### Finding the biaxial strain in the (001) plane at which FeB (Pnma) reaches a given density

We want to find the biaxial strain in the (001) plane that brings the density of FeB (Pnma) to 6.86 g/cm³, with a tolerance of 0.01 g/cm³, using PET-OMat-S calculations in UPET 0.3.1. We are restricted to the settings -1, 0, +1 and +2 %, and no other runs can be performed.

Starting at 0 %, we find 6.94 g/cm³. So far the value is too high. Since stretching a crystal usually lowers its density, the next setting should lie on the side that corrects this, and we therefore try +1 %, which gives 6.86 g/cm³. The result is within the tolerance of the target, so we stop here, having made two runs.